The task is to determine the thickness of a film with (100) faces that brings the ionisation energy of ZnGeN2 (Pna2_1) to 5.76 eV ± 0.01 eV, by calculations with optB88-vdW in CP2K 2026.2. All structures had been relaxed with PBE before these calculations. Calculations are available only at 5.5, 8.3, 11 and 13.8 Å.

At 5.5 Å, the starting point, the result is 5.91 eV. A value too high at the extreme setting leaves settings on one side only. Of these, 8.3 Å comes next. Its result is 5.81 eV. The target has not yet been reached in this direction, so 11 Å, further along, is tried next and gives 5.79 eV. The value moved toward the target without reaching it, so the search continues to 13.8 Å. There the result is 5.76 eV. This meets the tolerance. The search is complete.